We looked for the biaxial strain in the (010) plane at which the in-plane stress of TiAlCoMo (Pmmm) comes to 5.86 GPa, allowing a tolerance of 0.80 GPa. Each run used r2SCAN+rVV10 in VASP 6.6.1. Calculations are available only at the following settings: -3, -1.5, +1.5 and +3 %.

Starting from −1.5 %, the first result is −5.03 GPa. The value so far is too low. Since more stretching needs more tensile stress, the next setting to try is +3 %, which gives 8.15 GPa. Since the runs at −1.5 % and +3 % bracket the target, we tried +1.5 %, which lies between them, and obtained 4.37 GPa. The search ends without a match. Settings +1.5 % and +3 % sit next to each other and bracket the target of 5.86 GPa, yet both miss it by more than the tolerance. Of the two, +1.5 % comes closest at 4.37 GPa, and linear interpolation puts the target at roughly +2.1 %.